Which biaxial strain in the (0001) plane brings the density of TaNbMn2Ru4 (R-3m) to 11.20 g/cm³, give or take 0.02 g/cm³? Runs with MACE-MPA-0 in MACE 0.3.16 settle it. The available runs cover -3, -2, -1 and 0 % and nothing in between.

At 0 %, the first calculation yields 10.93 g/cm³. The value so far is too low. Since stretching a crystal usually lowers its density, the next setting to try is -1 %, which gives 11.06 g/cm³. Drawing a straight line through the last two points puts the target near -2.1 %. The closest setting we can use is -2 %, and it yields 11.19 g/cm³. With the target reached within the tolerance, no further runs are needed. In total the search took three runs.